How the pressure changes the lattice parameter b of H4C9N2O (C2/m)

We want the lattice parameter b of H4C9N2O (C2/m) to equal 15.629 Å, within 0.020 Å. The setting we vary is the pressure. Each run is a vdW-DF3-opt2 calculation in Quantum ESPRESSO 7.5. Keep in mind that only a few settings are available. They are 0, 1, 2 and 4 GPa.

At 0 GPa, the first calculation yields 15.936 Å. The current value is too high. Here the physics helps, since pressure usually shortens the lattice parameters. The next setting is therefore 2 GPa. It gives 15.746 Å. A straight line through the two latest points crosses the target at roughly 3.2 GPa. So we go to 4 GPa, the nearest setting. This gives 15.621 Å. This result is within the tolerance. No more runs are needed.